The aim here is to find the strain along [0001] under uniaxial stress at which GeSn (wurtzite) has a uniaxial stress of -2.249 GPa, give or take 0.200 GPa. Each run uses GFN1-xTB in tblite 0.8.0. The available settings are limited to -2.4, -1.2, +1.2 and +2.4 %.

We start at +2.4 %, which gives 2.041 GPa.

+1.2 % comes next, because the value is too high and more stretching needs more tensile stress. This run gives 1.042 GPa.

A linear estimate from the last two runs points to about -2.8 %. The closest setting we can use is -2.4 %, and it gives -2.208 GPa.

This result is within tolerance, and the search is done.